To find the pressure at which the volume per atom of ZrIn2S2N2 (P-6m2) comes to 18.10 Å³, give or take 0.06 Å³, I did a series of PBE runs in GPAW. The only settings available for runs are 0, 2, 4 and 8 GPa.

I began with 2 GPa and got 17.78 Å³.

The result so far is too low. Since pressure lowers the volume per atom, I moved to 0 GPa, which gives 18.10 Å³.

This lies within the tolerance, which ends the search after two runs.